In this example we had 12 crystals that contain titanium and wanted to find one with a formation energy of −1.49 eV/atom, within 0.10 eV/atom. We calculated the formation energy with PBE in VASP, one candidate at a time. The following table shows the mean nearest-neighbour distance for each candidate, taken from earlier calculations.

| candidate | mean nearest-neighbour distance (Å) |
|---|---|
| BaSrHfTiO6 (Pmmm) | 2.182 |
| Ti2TaNbC4 (P4/mmm) | 2.193 |
| Ti4Ni4PtSiGe2 (Pm) | 2.440 |
| ZrHfTi3W3Si8 (Pmm2) | 2.624 |
| TiGaInAs3 (P3m1) | 2.541 |
| BaCaTi4Pb2O12 (Amm2) | 1.991 |
| ZrHfTiO6 (P3m1) | 2.126 |
| Zr2HfTiS8 (C2/m) | 2.500 |
| SrCaTiNbO6 (F-43m) | 2.147 |
| Cs2TiWCl6 (P-3m1) | 2.723 |
| ZrTi2NbN4 (P4mm) | 2.123 |
| Ti2AlSb (Pmmm) | 2.853 |

We used a trend seen in earlier results for crystals that contain titanium: those with a larger mean nearest-neighbour distance mostly had a higher formation energy. This guided which candidate we picked. The first candidate was ZrHfTiO6, and its formation energy came out as −3.20 eV/atom. The result was below the target. We therefore picked Zr2HfTiS8, with a larger mean nearest-neighbour distance of 2.500 Å, and got −1.47 eV/atom. This was the crystal we had been looking for, so the search stopped here.